We're searching for the biaxial strain in the (001) plane that gives TaNbRu6 (P4/mmm) a volume per atom of 14.50 Å³, plus or minus 0.01 Å³, by running PET-MAD-S 1.6 in UPET at several settings. The set of possible runs is limited to -1.6, -0.8, 0, +0.8 and +1.6 %.

We start at 0 % and get 14.56 Å³. The value so far is too high. We know that stretching a crystal usually gives it more volume, so the next setting should lie on the side that corrects this. That points to −1.6 %, which gives 14.44 Å³. Using a straight line through the two latest runs, we'd expect the target at about −0.80 %. We run the nearest setting, −0.8 %, and get 14.50 Å³. That meets the target of 14.50 Å³ within the tolerance. The search took three runs in total.

For reference, here is every run in the order it was made.

| strain (%) | volume per atom (Å³) |
|---|---|
| 0 | 14.56 |
| −1.6 | 14.44 |
| −0.8 | 14.50 |